Searching crystals of three elements for a specified mean nearest-neighbour distance

The task is to find which of 12 crystals of three elements has a mean nearest-neighbour distance of 2.01 Å, within 0.03 Å. The mean nearest-neighbour distance is calculated for one candidate at a time with PET-OMAD-S in UPET.

The following table lists the mean atomic mass, already known, for each candidate.

\begin{tabular}{lrr}
\hline
candidate & structure & mean atomic mass (u) \\
\hline
Cd2SeS & P3m1 & 83.96 \\
Zn4SeO3 & P-43m & 48.56 \\
HfNb3Si4 & Pmmn & 71.19 \\
GaInF6 & R-3 & 37.32 \\
CdSnSb2 & R3m & 118.66 \\
TaAl6W & C2/m & 65.84 \\
HfTiC & R3m & 79.46 \\
BiSbTe3 & Immm & 142.71 \\
YAl4N5 & Immm & 26.69 \\
Ti2VC3 & P-3m1 & 30.45 \\
HgPb2H6 & I4/mmm & 69.00 \\
MgCo2O4 & Pmmn & 29.45 \\
\hline
\end{tabular}

Among crystals of three elements, a higher mean atomic mass has in earlier results mostly gone with a larger mean nearest-neighbour distance, and the choice is made accordingly. The search begins with HfTiC, which gives 2.16 Å. This is above the target, so a crystal with a lower mean atomic mass is taken next: TaAl6W, with a mean atomic mass of 65.84 u. It gives 2.68 Å. For TaAl6W, the result departs from the target instead of approaching it. This indicates that the mean atomic mass does not account for everything. The search continues nonetheless. Since the value exceeds the target, the search moves to a lower mean atomic mass and takes YAl4N5 (26.69 u). Its result is 2.03 Å. The value is within the tolerance of the target, so this is the crystal that was looked for, and three runs were needed.